# Picking a crystal from crystals that contain bromine by its band gap

Which of these 9 crystals that contain bromine has a band gap of 2.146 eV, within 0.090 eV? I calculated the band gap with HSE06+D3(BJ) in VASP 6.6.1, one candidate at a time. Before these calculations, the structures had been relaxed with PBEsol. I had the mean atomic mass for every candidate beforehand. Here it is:

\begin{tabular}{lr}
\hline
candidate & mean atomic mass (u) \\
\hline
Li2Ag2BrCl3 (R3m) & 52.0 \\
RbAgBr2 (P-3m1) & 88.3 \\
Cs3Rb2I3Br2 (I4/mmm) & 111.0 \\
CsKBr2 (P-3m1) & 83.0 \\
Cs2NaLaBr2Cl4 (P4/mmm) & 72.9 \\
Cs2NaLaBr2Cl4 (I4/mmm) & 72.9 \\
LuCuBrN (P3m1) & 83.1 \\
Na3BrCl2 (P-6m2) & 36.6 \\
CsPbBr3 (cubic perovskite) & 116.0 \\
\hline
\end{tabular}

I chose the next candidate using a trend from earlier results for crystals that contain bromine: where the mean atomic mass is higher, the band gap is mostly smaller.

The search starts at LuCuBrN, whose band gap is 3.206 eV.

To bring the value down I chose Cs3Rb2I3Br2, with a higher mean atomic mass (111.0 u). It gives 4.812 eV.

Cs3Rb2I3Br2 broke the rule of thumb, moving away from the target, so mean atomic mass is only a rough guide. The search continued. Since the result is above the target, I picked CsPbBr3, with a higher mean atomic mass of 116.0 u. Its result is 2.091 eV.

That is close enough to 2.146 eV, so the search ends with this crystal.